We seek the pressure that brings the maximum zone-centre phonon frequency without LO shift of Ti2ZnSn (Pmmm) to 283.1 cm⁻¹, within 1.0 cm⁻¹, using PBEsol calculations in the unnamed code. Restriction: the setting is limited to 0, 1.5, 3, 4.5 and 6 GPa.

The first run is at 0 GPa and gives 266.1 cm⁻¹.

The starting setting was at one end of the range, and it fell short. Hence only settings on the opposite side are left, and 1.5 GPa is tried next, giving 271.9 cm⁻¹.

By a straight line through the last two points, the target lies at about 4.4 GPa. Next run at 4.5 GPa, the nearest possible setting, gives 282.5 cm⁻¹.

The result lies within the tolerance around the target 283.1 cm⁻¹. The search stops after three runs.